Which biaxial strain in the (100) plane gives ZnCoPdPt (Pmm2) a strain normal to the plane of -1.33 %, within 0.20 %? To find out, we ran PBE calculations in the unnamed plane-wave code at several settings. The calculations are restricted to the following settings: -2, -1, +1 and +2 %.

Starting at -1 %, we obtain 0.86 %.

With the value too high, the choice of the next setting follows from the fact that a crystal that is stretched in a plane usually gets thinner across it. Accordingly, +2 % is tried next, and it yields -1.36 %. The search is therefore complete after two runs.